### Searching crystals that contain gallium for a wanted band gap

Here is how I searched 13 crystals that contain gallium for a band gap of 0.158 eV, within 0.030 eV. The runs used LDA in VASP, one candidate at a time.

Earlier calculations give the formation energy for each candidate:

| candidate | structure | formation energy (eV/atom) |
|---|---|---|
| Sc3GaIn2N6 | C2/m | -1.145 |
| Al3Ga2Sb5 | R3m | -0.128 |
| Ga6Sb2As3P | Pmm2 | -0.232 |
| Ga3PN2 | Imm2 | -0.510 |
| Ga4Sb2AsP | I-4 | -0.222 |
| LuYGaN3 | P3m1 | -1.517 |
| Ga5InP4 | R3m | -0.275 |
| GdGaO3 | R3c | -3.065 |
| GaSb2As3 | I-4m2 | 0.171 |
| AlGaSbP | P3m1 | -0.264 |
| GaAlSb2 | Ima2 | -0.125 |
| GaIn3P4 | I-43m | 0.139 |
| Al3Ga4InSb8 | R3m | -0.112 |

Earlier results for crystals that contain gallium show that those with a higher formation energy mostly have a smaller band gap. I used that to pick the next candidate.

I started with GaIn3P4, which gave 0.000 eV. That falls short. A crystal with a lower formation energy should help, so I ran Al3Ga4InSb8, whose formation energy is -0.112 eV/atom. It gave 0.151 eV. This one fits, so I stopped here.